### Picking one of the crystals that contain boron by its density

This page tracks a search through 10 crystals that contain boron for a density of 5.22 g/cm³ within 0.07 g/cm³, with each candidate calculated separately in CP2K 2026.2 at the LDA level.

For guidance, the table below gives the known mean atomic mass of each candidate.

```
candidate    structure  mean atomic mass (u)
InB7N8            Imm2                    19
YAlBN3            P3m1                    28
GaBSb2            P3m1                    81
AlB2As3          P-3m1                    46
GaIn4BAs3P3         Cm                    71
In5BP6              Cm                    64
Al3InB2N6           P1                    25
B2AsN            P-4m2                    28
B4SbAs2P         P-42m                    43
InBSb2           P-4m2                    92
```

Earlier results for crystals that contain boron show that those with a higher mean atomic mass mostly have a higher density, and this guides which candidate to try next.

The first candidate is Al3InB2N6, and its density comes out as 4.26 g/cm³. Below target. A candidate with a higher mean atomic mass is taken: AlB2As3, mean atomic mass = 46 u, giving 4.80 g/cm³. Fitting a straight line through the two most recent results gives a mean atomic mass of about 62 u, and the nearest remaining candidate, In5BP6 at 64 u, yields 4.84 g/cm³. Below target. The next choice is GaBSb2, with a higher mean atomic mass of 81 u. Its result is 6.03 g/cm³. From a straight line through the previous two points, the target should correspond to a mean atomic mass near 69 u. GaIn4BAs3P3, with 71 u, is the closest candidate left and comes out at 5.26 g/cm³. Since the result agrees with the target value, 5.22 g/cm³, within the tolerance, this is the crystal we wanted.